Among 12 crystals that contain sulfur, the one with an elastic constant C11 of 200.07 GPa, within 3.00 GPa, is sought. Candidates are calculated one after another with rVV10, using the unnamed plane-wave code.

Earlier calculations give the following values of volume per atom for the candidates.

```
candidate           volume per atom (Å³)
TaW3Se2S6 (P3m1)                   19.62
Mo4Te3Se3S2 (P3m1)                 22.39
PtSnS4 (P-3m1)                     21.33
VW3Se2S6 (P3m1)                    19.11
ZrSnSeS3 (P3m1)                    24.26
WMo3S8 (P-6m2)                     18.55
CrCo2S4 (P-42m)                    18.99
Ge4Se3S (R3m)                      24.05
TiSnSeS3 (P3m1)                    22.66
HfSnSeS3 (P3m1)                    24.10
NbRuS4 (P-6m2)                     19.12
NbReMo2S8 (P-6m2)                  18.91
```

In selecting candidates, use was made of the observation that crystals that contain sulfur with a larger volume per atom mostly have a lower elastic constant C11, according to earlier results.

For the first candidate, HfSnSeS3, the elastic constant C11 comes out as 118.68 GPa. Since the result is too low, VW3Se2S6 is chosen next for its smaller volume per atom of 19.11 Å³. Its calculated value is 199.84 GPa. Its value lies within the tolerance, and it is thus the crystal sought.